# Searching films with (001) faces for a target electron affinity

The search asks which of 10 films with (001) faces has an electron affinity of 1.73 eV, within 0.10 eV. The electron affinity is calculated with PBE0@PBE in GPAW, one candidate at a time. The calculations start from crystal structures that had previously been relaxed with PBE.

The following table lists the candidates together with their band gap, which earlier calculations had already provided.

| candidate | crystal structure | film | band gap (eV) |
|---|---|---|---|
| SnS2(001) | Fd-3m | 7.9 Å | 2.56 |
| BaSrS2(001) | – | 12 Å, Ba at the surface | 3.92 |
| Li2CO3(001) | C2/c | 8.7 Å | 7.44 |
| KNaTe(001) | Pnma | 4.7 Å | 3.20 |
| Si(001) | Cmcm | 6.4 Å, H-capped | 2.02 |
| RuTe2(001) | Pa-3 | 6.5 Å | 1.62 |
| LaNbO4(001) | I4_1/a | 5.9 Å | 7.07 |
| TlBr(001) | rock salt | 10.2 Å | 4.15 |
| SrMgS2(001) | – | 12 Å, Mg at the surface | 3.33 |
| NaLuO2(001) | I4_1/amd | 10.1 Å | 5.16 |

Earlier results for films with (001) faces show that those with a larger band gap mostly have a smaller electron affinity, and this guided the choice of candidates.

A first calculation, for RuTe2(001), returns 4.08 eV. That result is too high, so the next candidate is a crystal with a larger band gap: NaLuO2(001), whose band gap is 5.16 eV. It gives 0.98 eV. A linear estimate from the last two results suggests a band gap of about 4.30 eV. Among the crystals not yet calculated, TlBr(001) is the closest, at 4.15 eV, and its result is 2.36 eV. The search ended after three runs without a match. Taken together, the results so far and the rule that guided the search point to a crystal with a band gap between 4.15 eV and 5.16 eV, but none of the untried candidates falls in that range. The closest result was that of TlBr(001), at 2.36 eV.